Which of 10 films with (110) faces has an ionisation energy of 4.8 eV, within 0.1 eV? We calculate the ionisation energy for one candidate at a time, with PBE+D3 in CP2K 2026.2. The crystal structures come from an earlier relaxation with PBEsol.

Here is the band gap of each candidate, as known from earlier calculations.

```
candidate	crystal structure	film	band gap (eV)
Cd2As2O7(110)	C2/m	10.9 Å	1.972
GaP(110)	zinc blende	3.8 Å	1.862
RbK2Cl3(110)	I4/mmm	12.7 Å	4.973
MgZnO2(110)	P4/mmm	10.6 Å	1.311
Cs2RbI3(110)	I4/mmm	7.5 Å	3.845
Cd2Ge2As3N(110)	–	8 Å, N at the surface	0.564
Na2BrCl(110)	P4/mmm	5.8 Å	4.752
InAs(110)	zinc blende	15.1 Å	0.489
Al2GaN3(110)	–	9 Å, Ga at the surface	0.405
SnSiO4(110)	C222_1	15.3 Å	2.613
```

The choice follows a trend from earlier results for films with (110) faces: a larger band gap mostly comes with a higher ionisation energy.

1. The search begins with Cd2As2O7(110), at an ionisation energy of 7.3 eV.
2. The result lies above the target. The next candidate needs a smaller band gap. We take Al2GaN3(110) (0.405 eV) and get 4.6 eV.
3. A straight line through the last two results puts the target at a band gap of about 0.521 eV. InAs(110) comes nearest among those left, with 0.489 eV. It gives 4.8 eV.

This crystal meets the target. No further calculation is needed.